Aim: find the pressure at which the lattice parameter a of Ba2ZrTaO6 (P4/mmm) reaches 4.1113 Å, within 0.0030 Å. Calculations with r2SCAN in VASP 6.6.1 answer this. Calculations can be done at 0, 2.5, 5 and 7.5 GPa and at no other setting.

Run 1 is at 0 GPa. It gives 4.1464 Å. The value so far is too high. Since pressure usually shortens the lattice parameters, the next setting is 2.5 GPa. It gives 4.1276 Å. From the last two runs, a straight line puts the target at about 4.7 GPa. At 5 GPa, the closest setting, the run gives 4.1098 Å. This matches 4.1113 Å within the tolerance. The search stops after three runs.

The table lists all runs in the order in which they were made.

| pressure (GPa) | a (Å) |
|---|---|
| 0 | 4.1464 |
| 2.5 | 4.1276 |
| 5 | 4.1098 |